Calculations with GFN1-xTB in tblite 0.8.0 are made for one candidate at a time to find which of 11 crystals that contain tin has a mean nearest-neighbour distance of 1.95 Å to within 0.02 Å. Candidates and their known mean atomic masses:

```
candidate               mean atomic mass (u)
Si2Ge3Sn6Pb (C2)                       99.46
Si4GeSn3 (Cm)                          67.64
Ge9Sn2C (Cm)                           75.26
Si2Sn (I-4m2)                          58.29
Ge2Sn (I4_1/amd)                       87.99
Ge3Sn (P-3m1)                          84.15
SiGe2SnC4 (I2_12_12_1)                 42.51
SiGe3Sn4 (Pm)                          90.10
SiSnC8 (Cm)                            24.29
Si6SnC7 (R3m)                          26.52
Si3Sn (P3m1)                           50.74
```

Among crystals that contain tin, a higher mean atomic mass has mostly gone with a larger mean nearest-neighbour distance in earlier results, and the search uses this to choose the next candidate.

Run 1: SiGe3Sn4, 2.50 Å.

Since the result is above target, SiGe2SnC4 is chosen for its lower mean atomic mass of 42.51 u. It gives 1.95 Å.

That matches the target of 1.95 Å, so this crystal is the one sought. The search is complete after two runs.